The question was at which strain along [0001] under uniaxial stress the mean nearest-neighbour distance of Ti2Si3C5 (P3m1) reaches 1.900 Å, to within 0.001 Å. I've tried to answer it with LDA calculations in CP2K. I should mention that I'm limited to -1, -0.5, 0, +0.5 and +1 %, and runs at any other setting aren't possible.

At 0 %, the starting point, the result was 1.902 Å. Because stretching a crystal usually moves its atoms apart, a value that is too high tells you which side of the range to search. I therefore went to -0.5 % and got 1.899 Å. That falls within the tolerance, so no further runs were needed. Exactly 1.900 Å would, by interpolation between the runs, correspond to about -0.333 %.